Calculations with PBE0 in PySCF are used to find the biaxial strain in the (0001) plane at which the band gap of Al2GaP2N (P3m1) equals 1.484 eV to within 0.009 eV. Prior to these calculations, all structures had been relaxed with r2SCAN. Runs can only be made at the following settings: -2.25, -1.5, -0.75 and 0 %.

The first run, at 0 %, gives 1.600 eV. With −0.75 %, the next run gives 1.560 eV. This follows from the first run, which used the outermost setting and returned a value that was too high, so only one side of the range was left to search. A straight line through the last two runs reaches the target at about −2.17 %. The nearest available setting, −2.25 %, gives 1.468 eV. With the target bracketed by −2.25 % and −0.75 %, the intermediate setting −1.5 % is chosen. It gives 1.515 eV. The search stops here without a result inside the tolerance. The target, 1.484 eV, falls between the values from the neighbouring settings −2.25 % and −1.5 %. Setting −2.25 % gives the closest value, 1.468 eV. By linear interpolation, the target would be reached at about −1.99 %.